Aim: among 10 films with (001) faces that contain oxygen, find one with an electron affinity of 5.38 eV, within 0.10 eV. Candidates are calculated one by one with PBEsol in GPAW 26.7.0. Band gap of each candidate, from earlier calculations:

| candidate | crystal structure | film | band gap (eV) |
|---|---|---|---|
| Ti5S2O8(001) | – | 12 Å, S at the surface | 0.91 |
| In2O3(001) | C2/m | 19.8 Å | 0.77 |
| TaAlO4(001) | – | 10 Å, O at the surface | 2.98 |
| WPbO4(001) | I4_1/a | 8.9 Å | 2.90 |
| CrO2(001) | P4_2/mnm | 5.8 Å | 0.57 |
| SrO(001) | rock salt | 7.7 Å | 2.49 |
| Mg2ZnO3(001) | I4/mmm | 19.0 Å | 2.19 |
| NbInO4(001) | P2/c | 10.3 Å | 2.69 |
| ZrO2(001) | P2_1/c | 5.2 Å | 3.93 |
| SrZrO3(001) | Pnma | 11.5 Å | 3.78 |

Guide for the search: in films with (001) faces that contain oxygen, earlier results pair a larger band gap mostly with a smaller electron affinity.

1. For SrZrO3(001), calculated first, the result is 2.06 eV.
2. A smaller band gap should raise the result. Candidate Ti5S2O8(001) (0.91 eV) gives 6.00 eV.
3. Since the value is above the target, Mg2ZnO3(001) follows, with its larger band gap of 2.19 eV. It gives 2.28 eV.

End of search, three runs in total. By the results and the rule used to choose candidates, the band gap sought lies between 0.91 eV and 2.19 eV. No untried candidate has a band gap in this window. Closest: Ti5S2O8(001), with 6.00 eV.